The question is: what biaxial strain in the (0001) plane brings the minimum optical phonon frequency of NiAs (NiAs type) to 100.6 cm⁻¹, to within 0.8 cm⁻¹? The calculations use MACE-MPA-0 in MACE 0.3.16. The available settings are -3, -2, -1 and 0 %. Values between them cannot be run.

We start at 0 %. The result is 96.7 cm⁻¹. The result of the first run, made at the edge of the range of settings, was below the target. This leaves settings on one side only. Of these, −2 % is run next, with the result 105.9 cm⁻¹. A linear estimate from the last two runs puts the target near −0.8 %. We use the closest available setting, −1 %. It gives 101.1 cm⁻¹. The value is close enough to the target of 100.6 cm⁻¹, so no further run is needed.

For reference, the runs described so far are given below in the order of calculation.

| strain (%) | min. optical phonon at Γ (cm⁻¹) |
|---|---|
| 0 | 96.7 |
| −2 | 105.9 |
| −1 | 101.1 |